The aim is to find, among 14 crystals that contain germanium, one whose static permittivity comes to 10.8, within 0.4. I ran PBE in Quantum ESPRESSO for one candidate at a time. For reference, this table shows the minimum direct gap of each candidate from earlier calculations.

| candidate | minimum direct gap (eV) |
|---|---|
| SiGeO4 (I-4) | 4.7 |
| CsRbGeF6 (F-43m) | 6.0 |
| Rb2GeF6 (P-3m1) | 5.8 |
| Hf2GeO6 (C222) | 4.5 |
| Cs2GeCl6 (Fm-3m) | 2.2 |
| Si3Ge3N8 (P-6) | 3.0 |
| ZrSi4GeN8 (I-4) | 2.3 |
| SiGeC4N8 (P-43m) | 4.4 |
| GeO2 (P3_121) | 3.3 |
| LiGeBO4 (I-4) | 4.9 |
| SiGe3O8 (P2) | 2.2 |
| Ge2SiN4 (I-42d) | 2.5 |
| GeSiC2 (P6_3mc) | 3.2 |
| Ge3N4 (Fd-3m) | 1.9 |

In my earlier results for crystals that contain germanium, those with a larger minimum direct gap mostly have a lower static permittivity. I used this to guide the choice, but only within crystals that contain germanium.

First I calculated Hf2GeO6 and got 4.9.

Since the result was too low, the next candidate needed a smaller minimum direct gap. I chose Ge2SiN4, with 2.5 eV, and got 11.0.

Since this result is within the tolerance, I stopped here. This is the crystal the search was for.